**Finding a crystal with a given basal-plane thermal expansion coefficient at 300 K among crystals that contain hafnium**

Which of 10 crystals that contain hafnium has a basal-plane thermal expansion coefficient at 300 K of 5.43 ×10⁻⁶/K, within 0.10 ×10⁻⁶/K? To find out, we calculate the basal-plane thermal expansion coefficient at 300 K with PBEsol in VASP for one candidate after another.

Earlier calculations give the bulk modulus for every candidate, as shown in the following table.

```
candidate,bulk modulus (GPa)
ZrHfN2 (P-6m2),275
ZrHfGe2 (P4/mmm),123
HfTaC2 (P4/mmm),301
HfBeSi (P6_3/mmc),155
Hf3TiN4 (P4/mmm),287
HfGeS (P4/nmm),140
HfSiC2 (P3m1),175
ZrHf3N4 (P4/mmm),286
HfTaC2 (R-3m),301
Hf2Ge (I4/mcm),145
```

Among crystals that contain hafnium, a higher bulk modulus has mostly gone with a smaller basal-plane thermal expansion coefficient at 300 K in earlier results. We use this to pick the next candidate.

Starting with HfBeSi, we obtain 6.13 ×10⁻⁶/K. The result lies above the target, so the search moves to a higher bulk modulus. HfSiC2, at 175 GPa, gives 5.54 ×10⁻⁶/K. Since the result exceeds the target, the next choice is ZrHfN2, whose bulk modulus of 275 GPa is higher. It yields 5.39 ×10⁻⁶/K. The search therefore ends with this crystal.